The task here is to find the thickness of a film with (100) faces that brings the density of states near the Fermi level of Pt2SiGe (Pmn2_1) to 0.407 states/eV per atom, with a tolerance of 0.007 states/eV per atom. The answer comes from calculations with PBEsol using the unnamed code. Calculations are available only at the following settings: 3.6, 5.5, 7.3 and 9.1 Å.

Our starting point is 5.5 Å, which gives 0.437 states/eV per atom.

Too high, then. One result alone does not show the direction, so the next run is at 9.1 Å. The result is 0.372 states/eV per atom.

Since the target falls between the values at 5.5 Å and 9.1 Å, we try 7.3 Å, which lies between them, and obtain 0.410 states/eV per atom.

The search therefore ends after three runs, since the result is within the tolerance.

The following table gathers every run from this section, in the order in which it was performed.

| thickness (Å) | DOS within 0.2 eV of the Fermi level (states/eV per atom) |
|---|---|
| 5.5 | 0.437 |
| 9.1 | 0.372 |
| 7.3 | 0.410 |